Task: find which of 9 crystals of space group Cm has a minimum direct gap of 2.23 eV, within 0.10 eV. Minimum direct gap is calculated one candidate at a time with mBJ in VASP 6.6.1. Before the calculations, each structure was relaxed with r2SCAN. The table gives the known mean atomic mass of every candidate.

| candidate | mean atomic mass (u) |
|---|---|
| AlGa3In2As6 | 76.28 |
| ZrSnPb2Se6 | 109.82 |
| Zn6Al3GaO12 | 33.41 |
| Pb2Sb2Te3S2 | 122.76 |
| MgZn3Cd2O6 | 45.10 |
| ZrHfN2O | 62.75 |
| Hf2GeSnO8 | 56.36 |
| Ge2Sb2S5 | 61.01 |
| YScInN3 | 48.45 |

For crystals of space group Cm, earlier results link a higher mean atomic mass to a smaller minimum direct gap in most cases. This trend guides which candidate comes next.

Starting with Ge2Sb2S5, the calculated minimum direct gap is 0.50 eV. To raise the value, Zn6Al3GaO12 (mean atomic mass 33.41 u, so lower) is tried: 3.15 eV. The last two results, joined by a straight line, point to a mean atomic mass of about 42.99 u. Next is MgZn3Cd2O6 (45.10 u): 2.24 eV. This is close enough to 2.23 eV. The crystal sought has been found after three runs.